Reaching a target volume per atom in In2SbP (P-4m2) by varying the share of In replaced by Al

Goal: a volume per atom of 27.975 Å³ for In2SbP (P-4m2), within 0.300 Å³, by choosing the share of In replaced by Al. Method: PET-MAD-S 1.6, run in UPET. Runs are available only at 0, 25, 50, 75 and 100 %.

First run: at 25 %, the result is 28.590 Å³. Too high so far. We cannot yet tell which way to move. The second run, at 50 %, yields 27.226 Å³. The search ends without a match. Settings 25 % and 50 % sit next to each other. Their results enclose 27.975 Å³. Neither is close enough. The best run is 25 %, giving 28.590 Å³. A linear estimate places the target at about 36 %.